Finding a crystal with a wanted mean nearest-neighbour distance among crystals of space group R-3m

There are 11 crystals of space group R-3m to choose from, and the one wanted has a mean nearest-neighbour distance of 1.9639 Å, to within 0.0300 Å. Its mean nearest-neighbour distance is found by calculations with PBE in VASP, done for one candidate after another.

The mean atomic mass of each candidate is already known and is listed in the table below.

\begin{tabular}{lr}
\hline
candidate & mean atomic mass (u) \\
\hline
FeW3 & 151.84 \\
Al2In5N7 & 51.87 \\
SnPb6S7 & 113.31 \\
Mg4CdO5 & 28.96 \\
Li2NbV3O8 & 27.69 \\
Zr3TaC4 & 62.83 \\
ZrSn3S8 & 58.65 \\
In2SbP & 95.59 \\
Hf2Ni3S2 & 85.31 \\
PtRh & 149.00 \\
LaAgTe2 & 125.50 \\
\hline
\end{tabular}

The choice of candidates was guided by a trend seen in earlier results for crystals of space group R-3m: those with a higher mean atomic mass mostly have a larger mean nearest-neighbour distance.

1. The first calculation is for Zr3TaC4 and gives 2.3057 Å.
2. This is too high, so the next candidate has a lower mean atomic mass: Mg4CdO5, with 28.96 u. It gives 2.1570 Å.
3. The result lies above the target, so Li2NbV3O8 is tried next, as its mean atomic mass is lower (27.69 u). It gives 1.9745 Å.

This is within the tolerance of the target, so this crystal is the one that was looked for.